At which share of O replaced by N does the lattice parameter a of SiO2 (rutile) come to 4.241 Å, within 0.002 Å? We answer this with calculations using PBE in VASP. We restrict the calculations to the settings 0, 6.25, 12.5 and 25 %, since the setup admits no others.

We begin with a run at 0 %. It gives 4.233 Å. The first run uses the outermost setting and returns a value that is too low, so every remaining candidate lies on one side of it. The next run uses 12.5 % and gives 4.251 Å.

The last two runs define a line that meets the target at roughly 5.6 %. We take the nearest setting, 6.25 %, and get 4.242 Å. The result meets the target of 4.241 Å within the tolerance, so the search stops here.